It is to be determined at which pressure a maximum zone-centre phonon frequency without LO shift of 722.26 cm⁻¹ ± 2.00 cm⁻¹ is obtained for B2SbP (P-4m2). PBEsol calculations are run in VASP 6.6.1 for this. Only the settings 0, 2, 4, 6 and 8 GPa can be used for the runs.

First, 0 GPa is tried. This gives 703.83 cm⁻¹. Too low a value was returned by the first run, made at an extreme setting. This left settings on a single side, of which 2 GPa was taken next. It gave 713.86 cm⁻¹. About 3.7 GPa is obtained as a linear estimate from the last two runs. 4 GPa is the nearest setting available, and 723.41 cm⁻¹ is found there. The target of 722.26 cm⁻¹ is reached within the tolerance. No further settings were tried.

The table below lists every run described above, in the order in which it was performed.

| pressure (GPa) | max. phonon at Γ, no LO shift (cm⁻¹) |
|---|---|
| 0 | 703.83 |
| 2 | 713.86 |
| 4 | 723.41 |